Calculations with PET-OMat-S in UPET 0.3.1 are used to answer one question: at which biaxial strain in the (0001) plane does NiCu (R-3m) reach a volume per atom of 11.497 Å³, within 0.030 Å³? Runs can only be made at -2, -1, 0, +1 and +2 %.

We start at 0 %. The result is 11.165 Å³.

Here the result is too low. Since stretching a crystal usually gives it more volume, we can tell where to look rather than guess. The next run uses +2 %, and it yields 11.476 Å³. This is within the tolerance of the target, so the search ends after two runs.